# The density of states near the Fermi level of crystals of space group Amm2 that contain tin and the search for a set value

Among 9 crystals of space group Amm2 that contain tin, we look for a density of states near the Fermi level of 0.274 states/eV per atom. A deviation of up to 0.020 states/eV per atom is accepted. Candidates are calculated one by one with PBEsol, using GPAW 26.7.0. These calculations start from structures relaxed with PBE. The mean atomic mass is already known for each candidate. The table lists it.

```
candidate    mean atomic mass (u)
Ti5NiGeSn                    61.2
Zn3AlPt3Sn                  115.9
Zn3GaPt3Sn                  121.2
Cu2AuSn                     110.7
Ni2Cu3AgSn2                  81.7
Mn3CuAu2Sn2                 107.5
Ni3Cu3Sn2                    75.5
Zn3TlPt3Sn                  138.1
Mn5NiGeSn                    65.6
```

In crystals of space group Amm2 that contain tin, mean atomic mass and density of states near the Fermi level mostly move in opposite directions: a higher mean atomic mass goes with a lower density of states near the Fermi level. Earlier results show this, and we use it here.

The search begins with Ti5NiGeSn, which gives 1.061 states/eV per atom. Above the target. Next candidate: Zn3TlPt3Sn, with a higher mean atomic mass of 138.1 u. Result: 0.283 states/eV per atom. This crystal meets the target of 0.274 states/eV per atom. The search ends after two runs.